The aim here is to find the strain along [0001] under uniaxial stress at which MoSi7C8 (R3m) has a volume per atom of 10.671 Å³, give or take 0.008 Å³, using calculations with PBEsol in the unnamed plane-wave code. Any answer has to come from a short list, since runs are available at -0.5, 0, +0.5 and +1 % and nowhere in between.

The opening run is made at 0 % and returns 10.617 Å³.

So far the value is too low. Since stretching a crystal usually gives it more volume, the next setting to try is +0.5 %, which gives 10.657 Å³.

The last step went the right way but not far enough, so the next run is at +1 %, further on. It gives 10.697 Å³.

No available setting hits the target. The neighbouring settings +0.5 % and +1 % bracket 10.671 Å³, yet both miss it by more than the tolerance allows. The nearest result comes from +0.5 %, with 10.657 Å³. Interpolating linearly between them puts the target at roughly +0.67 %.